Finding a suitable Young's modulus among crystals of space group Pa-3

The aim is to find, among 11 crystals of space group Pa-3, a crystal whose Young's modulus is 328.28 GPa to within 10.00 GPa. Candidates were calculated one after another using r2SCAN in VASP 6.6.1.

The formation energy of each candidate is known from earlier calculations and is listed in the table below.

| candidate | formation energy (eV/atom) |
|---|---|
| NiP2 | -0.418 |
| PtAs2 | -0.607 |
| AlAs | -0.454 |
| PdP2 | -0.445 |
| PdAs2 | -0.364 |
| IrO2 | -0.860 |
| PdSe2 | -0.288 |
| RuO2 | -1.161 |
| PtSb2 | -0.541 |
| InAs | -0.271 |
| AlSb | -0.123 |

Within crystals of space group Pa-3, the formation energy and the Young's modulus have mostly moved in opposite directions in earlier results, those with a higher formation energy having a lower Young's modulus. The next candidate is chosen accordingly.

The first candidate is RuO2, whose Young's modulus comes out as 418.59 GPa. As the result exceeds the target, the search moves to a higher formation energy. The next candidate, IrO2 (-0.860 eV/atom), yields 396.97 GPa. To lower the result, a candidate with a higher formation energy is needed. PtSb2, at -0.541 eV/atom, gives 175.59 GPa. The value lies below the target. PtAs2, whose formation energy is lower at -0.607 eV/atom, is therefore calculated next and gives 243.84 GPa. No untried candidate has a formation energy in the range from -0.860 eV/atom to -0.607 eV/atom, which is where the results so far and the guiding rule place the wanted crystal. The search therefore stops here. The nearest value obtained was 396.97 GPa, for IrO2.